Search among crystals of space group P-3m1 for a given c-axis lattice thermal conductivity at 300 K

A c-axis lattice thermal conductivity at 300 K of 6.6 W/(m K), within 0.2 W/(m K), is the target for a search among 8 crystals of space group P-3m1. The calculations use PET-OMAD-S+D3(BJ) in UPET 0.3.1, one candidate after another. The mean atomic mass of the candidates, known in advance, is listed below.

```
candidate,mean atomic mass (u)
La2SO2,68.38
Sc2Ga3InN6,41.50
Y3Sc2InN6,46.29
AlIn2N3,49.77
BaMg2Sb2,85.89
Sc2Al3InN6,30.81
CaMg2Sb2,66.44
CaZn2As2,64.14
```

Earlier results for crystals of space group P-3m1 show that those with a higher mean atomic mass mostly have a lower c-axis lattice thermal conductivity at 300 K. This guides the choice among the candidates.

1. The calculation for Sc2Al3InN6 comes first and yields 12.0 W/(m K).
2. Too high, so the search moves to a higher mean atomic mass. The choice is CaMg2Sb2, with 66.44 u, which gives 6.5 W/(m K).

This is the crystal that was looked for, and the search stops here.